The search covers 11 crystals of space group I-4m2, with a target minimum direct gap of 0.764 eV and a tolerance of 0.100 eV. Calculations are made with r2SCAN in VASP, one candidate at a time. Prior to these calculations, the structures had been relaxed with PBE.

Each candidate is listed below together with its known mean atomic mass.

```
candidate	mean atomic mass (u)
Sc2AlN3	26.5
Al2InP2N	40.8
YTaSi2O8	37.8
ScSnSe2I	89.7
Ga5AsP4	54.7
Li2TiPbO4	41.6
Pb5Te2S3	138.7
ZrHfO4	55.6
Al3Sb2P	59.2
AlGa2SbAs2	73.0
GeO2	34.9
```

For crystals of space group I-4m2, earlier calculations indicate that the minimum direct gap is mostly smaller where the mean atomic mass is higher. Candidates are selected with this in mind.

ZrHfO4 is calculated first, giving 4.805 eV. Since the value is too high, Pb5Te2S3 is calculated next for its higher mean atomic mass of 138.7 u. The result is 0.788 eV. This matches 0.764 eV within the tolerance, so the search is concluded with this crystal.